Using G0W0@LDA in ABINIT 10.8.3, we searched for the biaxial strain in the (001) plane that brings the minimum direct gap of PbSe (rock salt) to 0.428 eV, with a tolerance of 0.020 eV. We took the crystal structures as relaxed earlier with r2SCAN. Our runs are restricted to -2, -1, 0, +1 and +2 %, which means any answer must come from among these points.

A first run at −1 % yielded 0.361 eV.

As the value fell short of the target and one point could not show the way, we added a run at +1 %, which returned 0.511 eV.

Drawing a straight line through the two most recent results puts the target near −0.1 %. We therefore chose 0 %, which is as close as the settings allow, and found 0.434 eV.

That is close enough to the target of 0.428 eV, and no further runs were needed.

For reference, every run mentioned above is collected in the following table in the order it was carried out.

\begin{tabular}{lr}
\hline
strain (\%) & minimum direct gap (eV) \\
\hline
-1 & 0.361 \\
1 & 0.511 \\
0 & 0.434 \\
\hline
\end{tabular}